Finding a crystal with a given formation energy among crystals that contain magnesium

The task is to pick, from 13 crystals that contain magnesium, one with a formation energy of −2.2773 eV/atom, allowing 0.0700 eV/atom either way. The formation energy of each candidate is calculated with LDA in GPAW, one at a time. We do not need to calculate the mean atomic mass, because it is already known for all candidates, and the table lists it.

```
candidate,structure,mean atomic mass (u)
MgZnSe2,P6_3mc,61.9
Mg3Te2Se,P3m1,67.8
Mg2PBr,P-6m2,39.9
MgCd2Te2S,I-4m2,89.4
Mg3ZnTeSe3,P1,62.9
Mg3PbSe4,Pm-3m,74.5
MgZnO2,R-3m,30.4
MgSiO3,Pbcn,20.1
MgHg2SeS2,P3m1,94.8
MgZnCd2S4,P3m1,55.3
Mg6Sb3As,Cm,58.6
Mg2TeSe,P3m1,63.8
MgZnO2,I-42d,30.4
```

Earlier results for crystals that contain magnesium show that those with a higher mean atomic mass mostly have a higher formation energy. We used this to guide our choice of candidates.

The calculation for Mg2TeSe, the first candidate, gives −1.0198 eV/atom. This is too high, so we next take a crystal with a lower mean atomic mass: MgZnO2 (R-3m), whose mean atomic mass is 30.4 u. It gives −2.3261 eV/atom. That matches the target of −2.2773 eV/atom, and so this crystal is the one sought. The search took two runs in total.